# Matching a wanted volume per atom for BAsO4 (I-4) by adjusting the biaxial strain in the (110) plane

The task is to find the biaxial strain in the (110) plane that puts the volume per atom of BAsO4 (I-4) at 11.92 Å³, with a tolerance of 0.02 Å³. We calculate with PBEsol, using VASP 6.6.1. The available settings are 0, +1, +2 and +3 %. There are no runs at any other setting.

We start at 0 %. That gives 11.61 Å³.
The value so far is too low. Since stretching a crystal usually gives it more volume, the next setting to try is +2 %, on the side that this points to. It gives 11.92 Å³.
This lies within the tolerance of the target, and the search is done.